Among 9 crystals that contain arsenic, a crystal with a Fermi velocity of 8.870 ×10⁵ m/s, within 0.200 ×10⁵ m/s, is sought. Candidates are calculated one after the other with PBE+D3(BJ) in GPAW. For each candidate, the volume per atom has been determined in earlier calculations. These values are collected in the table below.

\begin{tabular}{lrr}
\hline
candidate & structure & volume per atom (Å³) \\
\hline
NbAsBr & P3m1 & 21.090 \\
TaAsCl & R3m & 19.242 \\
PtAs2 & P-3m1 & 18.078 \\
MoAsI & R3m & 21.346 \\
PtAs2 & I4/mmm & 17.403 \\
AlCuAsI & R3m & 22.560 \\
GaAs & NiAs type & 19.041 \\
TaAs2 & I4/mmm & 16.289 \\
GaAs & rock salt & 18.885 \\
\hline
\end{tabular}

Among crystals that contain arsenic, a larger volume per atom has mostly been found together with a lower Fermi velocity in earlier results. The choice of the next candidate is guided by this.

1. A first calculation was made for GaAs (rock salt), giving 9.353 ×10⁵ m/s.
2. Since the result was too high, TaAsCl was chosen next for its larger volume per atom of 19.242 Å³. A value of 3.755 ×10⁵ m/s was obtained.
3. To bring the result up, a candidate with a smaller volume per atom is needed. The next calculation is for GaAs (NiAs type), with a volume per atom of 19.041 Å³, and gives 8.799 ×10⁵ m/s.

This crystal is therefore taken to be the one sought, and the search is concluded after three runs.